Tuning the minimum direct gap of MgZn2O3 (Imm2) by pressure

The goal is a minimum direct gap of 1.73 eV for MgZn2O3 (Imm2), within 0.01 eV. We vary the pressure and calculate with vdW-DF-cx in SIESTA. Calculations are available only at 0, 5, 10 and 15 GPa.

A first run at 0 GPa yields 1.57 eV. The search began at an end of the available settings. That result falls short of the target. The next candidate is 5 GPa, on the only side left. It yields 1.67 eV. The last two runs suggest, by a straight line, about 8.0 GPa. The closest setting we can use is 10 GPa. It yields 1.73 eV. This is within the tolerance of the target, so the search stops.

The runs are summarized below in the order performed.

\begin{tabular}{lr}
\hline
pressure (GPa) & minimum direct gap (eV) \\
\hline
0 & 1.57 \\
5 & 1.67 \\
10 & 1.73 \\
\hline
\end{tabular}